Let's find a crystal among 10 crystals of space group Pmn2_1 whose mean nearest-neighbour distance is 2.3880 Å, within 0.0200 Å. We run VASP 6.6.1 with PBE+D3(BJ) on one candidate at a time.

The table below gives the mean atomic mass of each candidate, which we know in advance.

| candidate | mean atomic mass (u) |
|---|---|
| TaIrTe4 | 147.26 |
| InAuSbCl | 117.25 |
| VAsO5 | 29.41 |
| WMoS4 | 68.01 |
| ScNbTe2Se2 | 91.83 |
| Sb4Te3Se3 | 110.68 |
| TaBiTe4 | 150.05 |
| BiSbS2Br2 | 92.44 |
| FeRuTeC | 74.13 |
| GaInP2 | 61.62 |

We can use a trend from earlier results: among crystals of space group Pmn2_1, the mean atomic mass and the mean nearest-neighbour distance mostly rise together. So when the mean nearest-neighbour distance should be larger, we pick a candidate whose mean atomic mass is higher.

First up is TaBiTe4, with a mean nearest-neighbour distance of 2.8266 Å. Too high. Sb4Te3Se3, whose mean atomic mass is 110.68 u, is lower in mean atomic mass and gives 2.7873 Å. The result exceeds the target, so a lower mean atomic mass is needed. WMoS4 has 68.01 u and gives 2.4087 Å. If we draw a straight line through the last two points, the target sits near a mean atomic mass of 65.68 u. The nearest remaining candidate is GaInP2, at 61.62 u, which gives 2.4006 Å. This is the crystal we were looking for, so the search ends here.